### Which of the crystals that contain tin has the wanted effective electron mass

The task is to find which of 11 crystals that contain tin has an effective electron mass of 0.600 mₑ, within 0.010 mₑ. The effective electron mass is calculated for one candidate at a time, with PBE in VASP. The geometries were taken from an earlier relaxation with PBEsol, a method different from the one used here. For reference, the table lists the band gap of each candidate, taken from earlier calculations.

```
candidate     structure  band gap (eV)
SiGeSn2O8            P1           2.61
Ba3HfSn2O9        P-3m1           2.64
HfSiSn2O8          Pmmm           1.66
SiSn3O8              C2           1.35
Si6GeSnO16           C2           3.96
Hf2SnO6           P-3m1           2.68
Zr2HfSnSe8          I-4           0.42
ZrHf2SnO8          Pmm2           2.64
Li4Cd2GeSnS8         Pm           2.20
Li2CdSnS4        Pmn2_1           2.06
ZrSnPb2O6        P4/mmm           2.44
```

Earlier results for crystals that contain tin show that those with a larger band gap mostly have a larger effective electron mass, and we use this to guide the choice of the next candidate. The search starts with SiSn3O8, for which the result is 0.290 mₑ. Since the result is below the target, we turn to a crystal with a larger band gap, namely Hf2SnO6 (2.68 eV). It gives 0.600 mₑ. This is the crystal we were looking for, so the search ends here after two runs.